Which of 11 crystals of space group I4/m has a volume per atom of 10.69 Å³, within 0.40 Å³? We calculate the volume per atom for one candidate at a time, using r2SCAN in VASP. For each candidate, the mean atomic mass is known in advance. The values are listed here.

```
candidate  mean atomic mass (u)
Ca2TiRuO6                 32.51
Sr2ZrHfO6                 54.09
Rb2KScF6                  36.90
Au4TeSe5                 131.03
Sr2NiTeO6                 45.75
Ba2NbSnO6                 58.23
Zr5Te4                   107.39
MnHO2                     21.99
Ti5Se4                    61.69
Ti5Te4                    83.30
Ti5S4                     40.84
```

Earlier results for crystals of space group I4/m show a trend. Those with a higher mean atomic mass mostly have a larger volume per atom. I used this to choose the next candidate.

The search begins with Ti5Se4. Its volume per atom is 18.23 Å³.

This is too high. So we pick a crystal with a lower mean atomic mass: MnHO2, with 21.99 u. It gives 10.92 Å³.

This is within the tolerance. So this crystal is the one, found after two runs.